### A wanted elastic constant C33 among crystals of space group P6/mmm that contain boron

An elastic constant C33 of 460 GPa is wanted, within 4 GPa. The candidates are 9 crystals of space group P6/mmm that contain boron. Each is calculated in turn, with PBEsol in VASP. For each candidate, formation energy has already been calculated. The results are given in the table.

\begin{tabular}{lr}
\hline
candidate & formation energy (eV/atom) \\
\hline
YSc3B8 & -0.7997 \\
Hf3TiB8 & -1.0857 \\
HfNb3B8 & -0.8671 \\
TiB2 & -1.1251 \\
WB2 & -0.1281 \\
HfAl3B8 & -0.2462 \\
Hf3AlB8 & -0.7842 \\
HfB2 & -1.0948 \\
Y3ZrB8 & -0.7275 \\
\hline
\end{tabular}

Earlier results for crystals of space group P6/mmm that contain boron show that those with a higher formation energy mostly have a lower elastic constant C33. This is used to guide the choice.

The search begins with YSc3B8. It gives 370 GPa. Too low a value is found. Next comes HfB2, whose formation energy is lower, at -1.0948 eV/atom. The result is 478 GPa. By a linear estimate, a formation energy of about -1.0456 eV/atom is needed. The closest remaining candidate is Hf3TiB8 (-1.0857 eV/atom). The result is 471 GPa. The result is too high. A higher formation energy is therefore sought. HfNb3B8 is chosen (-0.8671 eV/atom), and it gives 461 GPa. The crystal sought has therefore been found.